Matching a wanted Young's modulus within a set of crystals that contain oxygen

The task is to find a crystal with a Young's modulus of 295.4 GPa, within 9.0 GPa. There are 12 crystals that contain oxygen to choose from. We calculate them one by one with r2SCAN in the unnamed code.

We already have the formation energy for all candidates from earlier calculations. They are listed below.

```
candidate	formation energy (eV/atom)
Ba2ZrSnO6 (P4/mmm)	-3.0410
MgCo2O4 (Pmmn)	-1.7740
MgZn3O4 (Pm-3m)	-1.8940
HfO2 (Pca2_1)	-3.7815
Ti2N2O (Cmc2_1)	-2.0408
MgZn3O4 (P3m1)	-1.9404
Li2NbVO6 (R-3)	-2.5665
LaScIn2O6 (P-6m2)	-2.4899
ScAlAg2O4 (P-3m1)	-2.2792
AlGaO3 (cubic perovskite)	-1.6882
BaTiO3 (cubic perovskite)	-3.4035
GeO2 (P3_221)	-1.7601
```

The formation energy helps us here. In earlier results for crystals that contain oxygen, crystals with a higher formation energy mostly had a lower Young's modulus. Our first choice is Li2NbVO6. The calculated Young's modulus is 269.5 GPa. This is too low. So we pick a crystal with a lower formation energy: Ba2ZrSnO6, with -3.0410 eV/atom. It gives 250.5 GPa. Against the rule of thumb, Ba2ZrSnO6 takes us away from the target. The formation energy is not the only factor. The search continues. To bring the value up, a lower formation energy was needed. BaTiO3, at -3.4035 eV/atom, was calculated and returned 292.6 GPa. So this is the crystal we were looking for.